### Biaxial strain in the (100) plane as a handle on the minimum direct gap of CuBSe2 (I-42d)

Here's the question: at which biaxial strain in the (100) plane does the minimum direct gap of CuBSe2 (I-42d) reach 2.80 eV, to within 0.01 eV? We answer it with GLLB-SC calculations in GPAW. Before any of these calculations, the crystal structures had been relaxed with HSE06, which is another method. The runs available to us cover -0.5, 0, +0.5 and +1 %, and nothing in between.

Our first run is at +0.5 %, and it returns 2.74 eV.
Too low, then. With a single point there's no telling which direction helps, so we try +1 % and get 2.80 eV.
That is within the tolerance, so we stop.